At which share of Sb replaced by Bi does the band gap of Cs3Sb (Fm-3m) come to 0.29 eV, within 0.02 eV? This is answered by PBE calculations carried out in VASP 6.6.1. Calculations can be carried out only at 0, 25, 50, 75 and 100 %.

At 0 %, a value of 0.60 eV is obtained. With the end of the range already tried and found too high, the remaining settings all lay on one side. Of these, 25 % was chosen next. It gave 0.48 eV. Linear estimation from the last two runs gives about 65 %. The run is made at 75 %, the closest available, with the result 0.28 eV. This result lies within the tolerance of the target value, so no further runs were made.